The question is which pressure brings the band gap of ScZnInO4 (R3m) to 3.55 eV, within 0.01 eV. Calculations with mBJ in VASP answer it. All crystal structures come from an earlier relaxation with PBEsol. The available settings are 0, 2, 4 and 8 GPa. No others can be run.

At 0 GPa, the first result is 3.38 eV. The first setting lay at the edge of the range. The resulting value was too low. The search could only continue in one direction. It continued with 2 GPa. The value there is 3.42 eV. The linear estimate from the last two runs is about 8.5 GPa. The closest setting on offer is 8 GPa. The result is 3.55 eV. The result lies within the tolerance. No further runs are needed.